Calculations with PET-OMat-S in UPET are used to find, among 13 crystals of three elements, a crystal whose maximum zone-centre phonon frequency without LO shift equals 544.0 cm⁻¹ to within 20.0 cm⁻¹. Only one candidate is calculated at a time.

The following table lists the bulk modulus of the candidates as determined in earlier calculations.

```
candidate  structure  bulk modulus (GPa)
Co3Cu3Sb2       Amm2                 123
ScCo3P2       P6/mmm                 180
ZrMnO3           R3c                 160
Ta3MoN2         P3m1                 251
Al2Ni5Pd      I4/mmm                 179
Ga5P4N          Imm2                  83
YPd4B         P6/mmm                 137
Ca3Gd2Mg3       R-3m                  26
Ta3NbN4         Pmm2                 337
HgPdSi2         Cmcm                  87
TaPt2Si3      Pmc2_1                 171
VSn3S8          R-3m                  37
WSnS4           Imma                  32
```

Among crystals of three elements, earlier results indicate that the maximum zone-centre phonon frequency without LO shift is mostly higher where the bulk modulus is higher. This trend was used in selecting candidates.

The first candidate is Ca3Gd2Mg3, for which a maximum zone-centre phonon frequency without LO shift of 225.6 cm⁻¹ is obtained. A crystal with a higher bulk modulus is required because the result lies below the target. Ta3MoN2, with a bulk modulus of 251 GPa, is calculated next and gives 549.0 cm⁻¹. As this value lies within the tolerance of the target, the search among the crystals was concluded with this candidate.